Which of 9 crystals of space group R3c has a transverse speed of sound of 3.00 km/s, within 0.05 km/s? Each candidate is calculated in turn. The calculations use SevenNet-0 in SevenNet.

Each candidate already has a calculated volume per atom. The values are as follows.

| candidate | volume per atom (Å³) |
|---|---|
| ScAlO3 | 10.1 |
| YGaO3 | 11.7 |
| ZnSnO3 | 11.7 |
| Ag3AsO3 | 14.5 |
| CdSnO3 | 13.0 |
| ZrMnO3 | 12.7 |
| ScInO3 | 12.6 |
| HfZnO3 | 11.8 |
| MgTiO3 | 10.6 |

The candidates are crystals of space group R3c. For such crystals of space group R3c, earlier results link a larger volume per atom with a lower transverse speed of sound in most cases. The choice relies on this link.

ScAlO3 is calculated first. Its transverse speed of sound is 4.89 km/s.

That is too high. The next candidate has a larger volume per atom. It is CdSnO3, with a volume per atom of 13.0 Å³. It gives 2.97 km/s.

CdSnO3 gives 2.97 km/s. That meets the target of 3.00 km/s. The search took two runs.